**Finding a crystal with a given formation energy among crystals that contain cerium**

This record follows a search through 9 crystals that contain cerium for a formation energy of -2.6459 eV/atom, within 0.0400 eV/atom. Each candidate is calculated in turn with MACE-MPA-0+D3(BJ), using MACE.

The table below lists the volume per atom of each candidate, taken from earlier calculations.

| candidate | structure | volume per atom (Å³) |
|---|---|---|
| CeHfO4 | P4/mmm | 12.03 |
| Ce3ZrO8 | C2/m | 12.80 |
| CeZrS2O2 | R3m | 18.30 |
| Ce2SnO6 | P-3m1 | 12.64 |
| Ce3ZrO8 | P4/mmm | 12.78 |
| Ce2SnPbO6 | R3 | 16.62 |
| Ce2HfO6 | P-3m1 | 12.46 |
| CeHfO4 | P4/nmm | 12.01 |
| Ce2AlGaO6 | R-3 | 11.16 |

The choice is guided by what earlier results show for crystals that contain cerium: where the volume per atom is larger, the formation energy is mostly higher as well.

1. Starting with CeHfO4 (P4/mmm), we obtain -3.6618 eV/atom.
2. The value lies below the target. The next candidate, Ce2SnPbO6, has a larger volume per atom of 16.62 Å³ and yields -2.6066 eV/atom.

The search therefore ends with this crystal.